Wanted is the pressure at which the mean nearest-neighbour distance of YAgO3 (P6_3cm) comes to 2.086 Å, give or take 0.003 Å. The answer comes from calculations with PET-OMat-S in UPET 0.3.1. The available settings are limited to 0, 4, 8 and 16 GPa.

The first run is at 8 GPa and gives 2.071 Å. So far the value is too low. It is known that pressure usually brings the atoms closer together. This points to 0 GPa as the next setting. The result is 2.104 Å. The linear estimate from the last two runs is about 4.4 GPa. The next run uses the nearest available setting, 4 GPa, and gives 2.086 Å. This is within the tolerance of the target. The search ends with three runs in total.

The runs, in the order in which they were made, are as follows.

\begin{tabular}{lr}
\hline
pressure (GPa) & mean nearest-neighbour distance (Å) \\
\hline
8 & 2.071 \\
0 & 2.104 \\
4 & 2.086 \\
\hline
\end{tabular}